Among 11 crystals that contain fluorine, I looked for one with a minimum direct gap of 0.53 eV to within 0.10 eV, running r2SCAN in GPAW 26.7.0 on one candidate after the other. The table lists the formation energy for each candidate, as obtained in earlier calculations.

| candidate | structure | formation energy (eV/atom) |
|---|---|---|
| CsCdCO3F | P-6m2 | −1.836 |
| Rb2PdF6 | Fm-3m | −2.314 |
| KIF4 | I4/mcm | −2.047 |
| SrHF | P4/nmm | −2.428 |
| Na3ScF6 | P2_1/c | −3.511 |
| CuBiF4 | R-3m | −1.923 |
| MgHF | P4/nmm | −1.907 |
| MnPbSbF | P4/nmm | −1.019 |
| BaCdPF | P4/nmm | −2.031 |
| AlCuPt2F12 | P-1 | −2.068 |
| CaHF | P4/nmm | −2.430 |

Earlier results for crystals that contain fluorine show that those with a higher formation energy mostly have a smaller minimum direct gap. That guides the choice of the next candidate.

1. Starting with AlCuPt2F12, the calculated minimum direct gap is 0.81 eV.
2. The last result lies above the target. Going to a higher formation energy, the choice is BaCdPF with −2.031 eV/atom, giving 1.46 eV.
3. This run on BaCdPF did not follow the expected trend, so the formation energy is not the only thing that counts. The search continues. To bring the value down, the next candidate has a higher formation energy: CsCdCO3F (−1.836 eV/atom). The result is 2.14 eV.
4. The value for CsCdCO3F went away from the target despite its formation energy, so that property alone does not settle it. The search goes on from here. To bring the value down, the next candidate has a higher formation energy: MnPbSbF (−1.019 eV/atom). The result is 0.50 eV.

This is close enough to 0.53 eV, and the search ends here after four runs.